## Adjusting the biaxial strain in the (0001) plane to reach a wanted mean nearest-neighbour distance in WSeS (P-3m1)

The mean nearest-neighbour distance of WSeS (P-3m1) depends on the biaxial strain in the (0001) plane. We look for the biaxial strain in the (0001) plane at which it equals 2.452 Å, within 0.001 Å. All runs use PET-OMat-S+D3(BJ) in UPET 0.3.1. The calculations are limited to the settings -1.5, 0, +1.5 and +3 %.

The first run is at +3 %. It gives 2.472 Å. The value so far is too high. We know that stretching a crystal usually moves its atoms apart. This tells us which side to search. The next setting is +1.5 %, and it gives 2.461 Å. A linear estimate from the last two runs gives about +0.3 %. The nearest setting we can use is 0 %. There the value is 2.452 Å. This is within the tolerance. The search ends here.